Which biaxial strain in the (10-10) plane gives ZnHgSeS (P3m1) a volume per atom of 23.22 Å³, within 0.05 Å³? We address this with PBEsol calculations in GPAW 26.7.0. Calculations are available only at -4.5, -3, -1.5 and 0 %.

Our first run uses 0 % and returns 23.87 Å³. The result to date is too high. The next step follows from the fact that stretching a crystal usually gives it more volume. Setting −1.5 % gives 23.53 Å³. A linear estimate from the last two runs points to about −2.9 %. We run the closest available setting, −3 %. This yields 23.20 Å³. This is within the tolerance, so no further run is needed.